Calculations with PET-OMat-S in UPET determine which pressure brings the lattice parameter a of Ba3HfTi2O9 (P4/mmm) to 4.035 Å, within 0.004 Å. Only the settings 0, 3, 6 and 9 GPa are accessible to the calculations.

The search starts at 0 GPa, which gives 4.106 Å.

6 GPa is chosen next because the value so far is too high and pressure usually shortens the lattice parameters. It gives 4.058 Å.

The last two runs define a straight line that meets the target at about 8.9 GPa. At 9 GPa, the nearest setting available, the result is 4.036 Å.

The value is within the tolerance. The search ends.